### Finding a target ionisation energy among films with (0001) faces

Among 15 films with (0001) faces, we seek one whose ionisation energy is 6.62 eV, to within 0.20 eV. Runs in VASP 6.6.1 with HSEsol give the ionisation energy candidate by candidate. All structures were relaxed with PBE before these calculations. Earlier calculations supply the band gaps listed here for all candidates.

| candidate | crystal structure | film | band gap (eV) |
|---|---|---|---|
| GeO2(0001) | P3_121 | 9.6 Å | 5.1 |
| Rh2S3(0001) | R-3c | 7.9 Å | 0.8 |
| Cu3AgO2(0001) | – | 12 Å, O at the surface | 2.0 |
| CaMgSn2O6(0001) | – | 10 Å, Ca at the surface | 3.8 |
| Al2O3(0001) | R-3c | 6.6 Å | 6.6 |
| Cu6Ag2SO3(0001) | – | 12 Å, S at the surface | 2.1 |
| Cu6Ag2SeO3(0001) | – | 12 Å, Se at the surface | 2.1 |
| SiO2(0001) | P3_121 | 5.5 Å | 5.1 |
| TlMo3Te3(0001) | P6_3/m | 9.2 Å | 0.5 |
| Sn3N4(0001) | P6_3/m | 6.9 Å | 1.2 |
| Si3N4(0001) | P6_3/m | 5.9 Å | 3.5 |
| MgSnO3(0001) | – | 10 Å, Mg at the surface | 4.5 |
| Ge(0001) | P6_3/mmc | 13.4 Å, H-capped | 0.7 |
| MgZnSn2O6(0001) | – | 10 Å, Zn at the surface | 4.1 |
| Te(0001) | P3_121 | 6.0 Å | 0.7 |

The choice follows a trend seen in earlier results for films with (0001) faces. Those with a larger band gap mostly have a higher ionisation energy.

The candidate GeO2(0001) goes first and gives 9.66 eV.

Since the value is too high, we choose Sn3N4(0001), whose band gap is smaller at 1.2 eV. Its result is 6.65 eV.

This is the crystal sought. The search takes two runs in all.